Let's find which of 14 crystals that contain copper reaches a maximum zone-centre phonon frequency without LO shift of 274.2 cm⁻¹, within 3.0 cm⁻¹. The maximum zone-centre phonon frequency without LO shift of each candidate comes from MEAM in LAMMPS, one at a time. From earlier calculations, we already know the mean nearest-neighbour distance of each candidate:

| candidate | structure | mean nearest-neighbour distance (Å) |
|---|---|---|
| Cu5Pt | C2/m | 2.5642 |
| Co2Cu | C2/m | 2.5009 |
| CuAg | R-3m | 2.6843 |
| CoCu | R-3m | 2.5155 |
| CoCu | P-3m1 | 2.5019 |
| NiCu2 | I4/mmm | 2.5240 |
| CuPt | P4/mmm | 2.6493 |
| NiCu | P4/mmm | 2.5199 |
| Cu6Pt | C2/m | 2.5497 |
| CoCu4 | C2/m | 2.5377 |
| CoCu3 | Cmcm | 2.5339 |
| CoCu | Amm2 | 2.5116 |
| CoCu2 | fluorite | 2.3884 |
| Ni3Cu4 | C2/m | 2.5126 |

For crystals that contain copper, the mean nearest-neighbour distance and the maximum zone-centre phonon frequency without LO shift have mostly moved in opposite directions in earlier results: a larger mean nearest-neighbour distance, a lower maximum zone-centre phonon frequency without LO shift. That tells us where to look next. First we calculate CoCu (Amm2). The result is 255.0 cm⁻¹. The result is below the target, so we pick a crystal with a smaller mean nearest-neighbour distance, namely Co2Cu at 2.5009 Å, and get 252.6 cm⁻¹. The rule of thumb doesn't hold for Co2Cu: the result got further from the target, so other things matter besides the mean nearest-neighbour distance. We're under the target, so the next candidate should have a smaller mean nearest-neighbour distance. CoCu2 has 2.3884 Å, and it comes out at 274.6 cm⁻¹. This is close enough to the target of 274.2 cm⁻¹, so the search can stop with this crystal.